Which of the point defects in crystals that contain carbon has the wanted substitution energy?

Which of 9 point defects in crystals that contain carbon has a substitution energy of 1.9 eV, within 0.1 eV? The substitution energy is calculated with PET-MAD-S 1.6+D3(BJ) in UPET 0.3.1, one candidate at a time.

Before starting, look at the distance to the site's neighbours of the candidates, which earlier calculations provide:

| candidate | crystal structure | defect | mean distance to neighbours (Å) |
|---|---|---|---|
| Si4SnC5 | P3m1 | B-doped, cell of 40 atoms | 1.95 |
| Si3SnC4 | P3m1 | Ge-doped, cell of 32 atoms | 1.99 |
| ScAl3C3 | P6_3/mmc | Sn-doped, cell of 56 atoms | 2.16 |
| SiC | P6_3mc | B-doped, cell of 32 atoms | 1.91 |
| C | diamond | Si-doped, cell of 54 atoms | 1.72 |
| Si5Ge3C2 | C2 | P-doped, cell of 30 atoms | 1.89 |
| HfTiSi2C4 | P3m1 | Ga-doped, cell of 32 atoms | 2.06 |
| Al2CS | R3m | P-doped, cell of 28 atoms | 2.33 |
| Si5Ge2SnC4 | R3 | As-doped, cell of 24 atoms | 2.34 |

For point defects in crystals that contain carbon, the distance to the site's neighbours and the substitution energy mostly move in opposite directions in earlier results, with a larger distance to the site's neighbours going with a lower substitution energy. The choice below follows this. The search begins with P-doped Al2CS, whose substitution energy is -1.1 eV. Too low. A smaller distance to the site's neighbours is needed, so B-doped Si4SnC5 (1.95 Å) is next, giving 1.9 eV. The search among the candidates therefore ends with this crystal, whose result lies within the tolerance.